One candidate at a time, PBEsol calculations in VASP give the density of states near the Fermi level of 14 crystals that contain samarium, until one reaches 2.135 states/eV per atom within 0.200 states/eV per atom. The following table lists the volume per atom for each candidate, taken from earlier calculations.

| candidate | structure | volume per atom (Å³) |
|---|---|---|
| SmFeNiSn2 | I-4m2 | 20.26 |
| NaSmNi4Si2 | P-6m2 | 16.64 |
| LaSmCu2Rh2 | Imm2 | 17.26 |
| SmTi2AlN | P4/mmm | 16.41 |
| Sm2CuO4 | I4/mmm | 12.57 |
| SmAgO3 | cubic perovskite | 12.75 |
| SmMn2Si2 | I4/mmm | 15.65 |
| SmCuO3 | cubic perovskite | 10.71 |
| LaSm | CsCl type | 33.78 |
| NaSmO2 | P6_3/mmc | 17.79 |
| SmBi | rock salt | 33.28 |
| SmIn2FeNi | I-4m2 | 20.35 |
| KSmO2 | P6_3/mmc | 19.59 |
| RbSmTe2 | R-3m | 37.99 |

In crystals that contain samarium, the density of states near the Fermi level is mostly higher when the volume per atom is larger, as earlier results show. The search uses this trend to pick candidates. Calculation of LaSm comes first and gives 5.275 states/eV per atom. Since the value is above the target, a crystal with a smaller volume per atom is chosen next. This is SmMn2Si2, at 15.65 Å³, and it gives 2.050 states/eV per atom. The result is close enough to the target, and the search stops at this crystal.